**Crystals of space group P3m1 screened by elastic constant C13**

The question was which of 11 crystals of space group P3m1 had an elastic constant C13 of 53 GPa, within 1 GPa. It was answered by PBEsol calculations in VASP, one candidate after another. Before the search, the volume per atom of each candidate was already known from earlier calculations:

| candidate | volume per atom (Å³) |
|---|---|
| InAgSn | 22.62 |
| BeCd3Se2S2 | 23.62 |
| HgPb2TeS2 | 30.11 |
| LuScO3 | 11.55 |
| Si3Sn | 23.27 |
| Zn3CdSe4 | 23.83 |
| ZnCdNF | 14.70 |
| Ga3SbP2 | 22.75 |
| Zn2BeCd3S6 | 21.06 |
| Cd2HgSeS2 | 26.15 |
| AlGaIn2P4 | 22.75 |

Candidates were chosen using a trend seen in earlier results for crystals of space group P3m1, where a larger volume per atom mostly came with a lower elastic constant C13.

First, AlGaIn2P4 was calculated, giving 39 GPa. The result was below the target, and the next candidate was chosen with a smaller volume per atom. This was Zn2BeCd3S6 (21.06 Å³), which gave 48 GPa. This was too low, so a crystal with a smaller volume per atom came next: ZnCdNF, with a volume per atom of 14.70 Å³. It gave 53 GPa. The value was within the tolerance, so this crystal was taken as the result of the search.